The question here is at which biaxial strain in the (110) plane the density of Ba2ZrTiO6 (Fm-3m) reaches 6.19 g/cm³, within 0.01 g/cm³, and calculations with PBEsol in VASP 6.6.1 are used to answer it. Only the settings -1.6, -0.8, 0, +0.8 and +1.6 % are open to calculation, which means that the value in question has to be located within this fixed set.

Starting at 0 %, one obtains 6.26 g/cm³. It is known that stretching a crystal usually lowers its density. With the current value too high, this fixes the side on which the search must continue, and the run with +1.6 % returned 6.13 g/cm³. A linear estimate from the last two results places the target at about +0.86 %, so the next run is made at +0.8 %, the closest setting available, and gives 6.20 g/cm³. At +0.8 % the value of 6.20 g/cm³ is close enough to 6.19 g/cm³, and the search is complete after three runs.